At which strain along [11-20] under uniaxial stress does ScAlN2 (P3m1) attain a volume per atom of 12.585 Å³ (tolerance 0.005 Å³)? This is addressed with PBE calculations performed in VASP 6.6.1. Calculations are available only at the following settings: 0, +1.2, +2.4 and +3.6 %.

An initial run at +3.6 % gives 12.682 Å³. It is known that stretching a crystal usually gives it more volume. As the value so far is too high, the search moves to +1.2 %, which gives 12.624 Å³.

Taking the last two results as linear gives about -0.4 % for the target. The nearest available setting is 0 %, with 12.582 Å³. This agrees with the target within the tolerance. The search ends after three runs.